# Volume per atom of BaCuPbO4 (I4mm) as a function of biaxial strain in the (100) plane

At which biaxial strain in the (100) plane does the volume per atom of BaCuPbO4 (I4mm) reach 13.84 Å³, within 0.02 Å³? PBEsol calculations in Quantum ESPRESSO are used to find out. Runs are available only at 0, +0.75, +1.5 and +2.25 %.

Run 1 at +2.25 %: 14.11 Å³. The result so far is too high. Since stretching a crystal usually gives it more volume, the next run uses +1.5 %, which gives 13.96 Å³. From the last two runs, a straight line places the target at roughly +0.90 %, so the nearest available setting, +0.75 %, is run next and gives 13.83 Å³. This is within the tolerance, and the search ends.